Question: which of 9 crystals that contain palladium reaches a minimum direct gap of 0.91 eV, within 0.05 eV? Candidates are taken one by one and calculated with r2SCAN in GPAW.

Earlier calculations give the following values of volume per atom for the candidates.

```
candidate       structure  volume per atom (Å³)
K2PdF4             P4/mmm                  18.3
K2PdBr4            P4/mmm                  34.0
Na2PdC2             P-3m1                  17.9
Na2PdI6            I4/mmm                  37.4
K2PdCl4            P4/mmm                  29.0
Rb2PdF6             Fm-3m                  17.4
CsRbPdBr5Cl          Imm2                  32.7
BaPdTe             I4_1md                  29.7
HfPdSn       half-Heusler                  21.1
```

For crystals that contain palladium, earlier results suggest that volume per atom and minimum direct gap move in opposite directions: a larger volume per atom usually means a smaller minimum direct gap. This is how the candidates are chosen.

We start with K2PdCl4. Its minimum direct gap comes out as 1.78 eV.

Above the target. Next is Na2PdI6, with a volume per atom of 37.4 Å³, which is larger. The calculation gives 0.54 eV.

A linear estimate through the last two points gives a volume per atom of about 34.9 Å³. The remaining crystal closest to that is K2PdBr4, at 34.0 Å³. It comes out at 1.42 eV.

After three runs, the search ends without a match. The results so far, together with the rule that guided the search, place the wanted volume per atom between 34.0 Å³ and 37.4 Å³, but none of the untried candidates falls in that range. The closest result was that of Na2PdI6, at 0.54 eV.